Identifying a crystal with a specified minimum direct gap among crystals that contain arsenic

The aim was to find which of 10 crystals that contain arsenic has a minimum direct gap of 0.456 eV, within 0.050 eV. Candidates were calculated one after another using PBE in VASP 6.6.1. Structural relaxation was carried out earlier with a separate method, r2SCAN.

Each candidate is listed below with its known mean atomic mass.

| candidate | mean atomic mass (u) |
|---|---|
| ScAsO4 (I-4) | 30.65 |
| Al4As2PN (I-4) | 37.84 |
| AlIn2As3 (I-4m2) | 80.23 |
| AlIn7AsP7 (Pm) | 70.15 |
| GaAs (wurtzite) | 72.32 |
| AlGa3As2P2 (Cm) | 55.99 |
| AlGaAsP (Cm) | 50.65 |
| AlGa3Sb2As2 (Pmm2) | 78.69 |
| AlGa4As5 (Imm2) | 68.05 |
| Al2GaAs3 (Imm2) | 58.08 |

For crystals that contain arsenic, earlier results indicate that the minimum direct gap is mostly smaller where the mean atomic mass is higher. The choice of candidates follows this trend.

1. AlIn7AsP7 was calculated first and gave a minimum direct gap of 0.612 eV.
2. With the result above the target, we turned to GaAs, whose mean atomic mass of 72.32 u is higher. It yielded 0.466 eV.

It is therefore the crystal that was looked for. The search required two runs.